Target: a Young's modulus of 312 GPa, with a tolerance of 10 GPa, from a pool of 11 crystals of space group Cm that contain boron. We calculate candidates one by one with PET-OMat-S in UPET 0.3.1. Earlier calculations provide the formation energy for every candidate, listed in the following table.

| candidate | formation energy (eV/atom) |
|---|---|
| MnCr2CoB2 | −0.36 |
| AlInB10As12 | 0.11 |
| FeCoNi4B6 | −0.27 |
| Fe2NiPdB2 | −0.14 |
| AlB3Bi2As2 | 0.46 |
| AlInBAs3 | −0.09 |
| Al2InB3Sb3As3 | 0.29 |
| B2PN | −0.31 |
| Al2GaB3N6 | −0.82 |
| AlIn2BP4 | −0.13 |
| AlInB6Sb4P4 | 0.18 |

Among crystals of space group Cm that contain boron, a higher formation energy has mostly gone with a lower Young's modulus in earlier results. That guides which candidate we try.

1. We start with Fe2NiPdB2: 198 GPa.
2. Below the target, so a lower formation energy is next: MnCr2CoB2 with −0.36 eV/atom. Result: 369 GPa.
3. Fit a straight line to the last two results and the target falls at a formation energy of roughly −0.29 eV/atom. We take FeCoNi4B6, with −0.27 eV/atom, and get 312 GPa.

That is close enough to 312 GPa. This crystal is the answer, and the search took three runs.